## Finding the pressure at which Zn8SeS7 (P3m1) reaches a target minimum direct gap

Calculations with PBEsol in GPAW 26.7.0 are used to find the pressure at which the minimum direct gap of Zn8SeS7 (P3m1) equals 1.57 eV to within 0.04 eV. Within this work, runs are possible at 0, 5, 10, 15 and 20 GPa and at no other settings.

At 20 GPa, the first run yields 2.25 eV. A value that is too high at an end of the range leaves just one direction to go. So the search moves to 10 GPa. This run gives 1.95 eV. Linear estimation from the last two runs gives about -2.7 GPa. Of the available settings, 0 GPa lies nearest, and it yields 1.54 eV. The tolerance is satisfied at this point, which concludes the search.